One of 14 crystals of space group R-3m with an elastic constant C11 of 201.0 GPa, within a tolerance of 8.0 GPa, is sought. The candidates are calculated in turn with PET-OMat-S, using UPET 0.3.1. From earlier calculations, the mean nearest-neighbour distance is known for each of the candidates. The table below gives these values.

```
candidate   mean nearest-neighbour distance (Å)
PdRuSi4                                   2.450
CdSnSeS                                   2.862
Ta2Nb2WSi5                                2.556
In2Fe3                                    2.575
LaCu2Si                                   2.590
Al4NiIrRu2                                2.543
HfNiSi4                                   2.394
Hf2NiRuSi2                                2.519
LaPt2Si                                   2.681
Ni4CuAgSn2                                2.565
CoCu3                                     2.521
GdY                                       3.582
Hf3Sn3N8                                  2.136
As                                        2.559
```

Among crystals of space group R-3m, earlier results indicate that the elastic constant C11 is mostly lower where the mean nearest-neighbour distance is larger. The candidates are selected with this in mind. The search begins with LaPt2Si, and its elastic constant C11 is found to be 188.1 GPa. Since the value falls short of the target, a candidate with a smaller mean nearest-neighbour distance is chosen, namely LaCu2Si (2.590 Å). The calculation yields 162.9 GPa. The result obtained for LaCu2Si does not follow the expected trend and moves away from the target. Hence the mean nearest-neighbour distance is not all that counts, and additional candidates are calculated. To raise the result, a crystal with a smaller mean nearest-neighbour distance is required, and PdRuSi4, with 2.450 Å, is selected. It gives 168.1 GPa. A crystal with a smaller mean nearest-neighbour distance is needed because the last value is too low. The choice falls on HfNiSi4 (mean nearest-neighbour distance 2.394 Å), which gives 203.2 GPa. After four runs, HfNiSi4 is found to meet the target, with 203.2 GPa.